A target minimum optical phonon frequency among crystals of space group R3m that contain oxygen

The task is to find, among 8 crystals of space group R3m that contain oxygen, a crystal whose minimum optical phonon frequency is 26 cm⁻¹ to within 3 cm⁻¹. Candidates are computed one by one with PET-MAD-S 1.6+D3(BJ) in UPET 0.3.1. The mean nearest-neighbour distance of each candidate is known from earlier calculations and is listed below.

| candidate | mean nearest-neighbour distance (Å) |
|---|---|
| SrHfO3 | 2.196 |
| SrZrO3 | 2.165 |
| InGaZnO4 | 1.977 |
| ZnSnO3 | 2.028 |
| SrTiO3 | 2.084 |
| ZnCdO2 | 2.029 |
| ZnAlGaO4 | 1.919 |
| ScZnGaO4 | 1.960 |

Earlier results for crystals of space group R3m that contain oxygen show that those with a larger mean nearest-neighbour distance mostly have a lower minimum optical phonon frequency. This guides the choice of the next candidate.

1. We start with ScZnGaO4, whose minimum optical phonon frequency comes out as 103 cm⁻¹.
2. To bring the value down, we pick SrZrO3, whose mean nearest-neighbour distance of 2.165 Å is larger. This yields 26 cm⁻¹.

Since the result lies within the tolerance, this is the crystal sought and no further candidates need checking.